The mean nearest-neighbour distance of TaNbO5 (C2/m) depends on the pressure. We look for the setting that gives 1.908 Å, within 0.003 Å. Each run uses PBEsol in the unnamed plane-wave code. Only a fixed set of settings is available: 0, 1.5, 3 and 6 GPa.

We start at 0 GPa. The result is 1.925 Å. Here pressure usually brings the atoms closer together. Our result is too high, so 3 GPa is the sensible next step. It yields 1.916 Å. The linear estimate from the last two runs is about 5.7 GPa. The nearest setting we can use is 6 GPa. The result is 1.903 Å. Two neighbouring settings, 3 GPa and 6 GPa, enclose the target of 1.908 Å. Still, both results miss the tolerance, and no setting lies between them. We take 6 GPa as the closest, at 1.903 Å. The straight-line estimate for the target is about 4.8 GPa.

Read the table from top to bottom to follow the runs as they happened.

| pressure (GPa) | mean nearest-neighbour distance (Å) |
|---|---|
| 0 | 1.925 |
| 3 | 1.916 |
| 6 | 1.903 |